Volume per atom of LaSO (Cmce) tuned by biaxial strain in the (010) plane

Goal: a volume per atom of 18.221 Å³ (within 0.040 Å³) for LaSO (Cmce), to be reached by adjusting the biaxial strain in the (010) plane. All runs used PBEsol+D3(BJ) in SIESTA. The runs were limited to -3.6, -2.4, -1.2 and 0 %. No other settings were possible.

First run at 0 %: 18.507 Å³. The value so far was too high. Since stretching a crystal usually gives it more volume, the next run used -2.4 %, on the side this pointed to, and gave 17.978 Å³.

Fitting a straight line to the last two runs gave about -1.3 %. The closest setting on hand, -1.2 %, was run next and gave 18.242 Å³. This result was close enough to the target of 18.221 Å³, within the tolerance, and the search was finished.